Target: a uniaxial stress of −13.84 GPa for Zr2HfVN4 (Pmm2), within 1.00 GPa. Parameter: strain along [010] under uniaxial stress. Method: PBE in VASP. Settings other than -2.4, -1.2, +1.2 and +2.4 % cannot be run.

A first calculation at +1.2 % yields 5.72 GPa. The last value is too high. Because more stretching needs more tensile stress, the search moves to −1.2 %. The result there is −6.52 GPa.

A straight line through the last two points meets the target at about −2.6 %, so the next run is at −2.4 %, the nearest available setting. It gives −13.69 GPa. At −2.4 %, the value of −13.69 GPa meets the target. No further runs are needed.